## Setting the minimum optical phonon frequency of WMo (Cmmm) through control of biaxial strain in the (010) plane

The aim is to find the biaxial strain in the (010) plane that brings the minimum optical phonon frequency of WMo (Cmmm) to 138.99 cm⁻¹ within 1.00 cm⁻¹, using PBE calculations performed in Quantum ESPRESSO 7.5. The available runs are restricted to the settings -1.5, -0.75, 0, +0.75 and +1.5 %.

Starting at −0.75 %, the calculation returns 146.21 cm⁻¹.

The value is too high, but one run alone does not indicate the direction of change, so a second run follows at −1.5 %, giving 153.32 cm⁻¹.

A straight line through the last two runs reaches the target at about +0.01 %. The nearest available setting is 0 %, which gives 139.45 cm⁻¹.

This lies within the tolerance, and the search is complete after three runs.